Here the task is to tune the biaxial strain in the (100) plane until the volume per atom of Ti8N5 (P-4m2) is 11.17 Å³, within 0.01 Å³. The runs are done with GFN1-xTB in tblite 0.8.0. Keep in mind that runs exist for -1.5, -0.75, 0, +0.75 and +1.5 % only.

Starting at 0 %, we obtain 11.28 Å³.
The current value is too high. We know that stretching a crystal usually gives it more volume. That points to -0.75 % as the next setting, and it gives 11.23 Å³.
From a straight line through the last two points, the target should lie near -1.65 %. The closest setting we can use is -1.5 %, and there the result is 11.16 Å³.
That meets the target of 11.17 Å³ within the tolerance, and the search ends.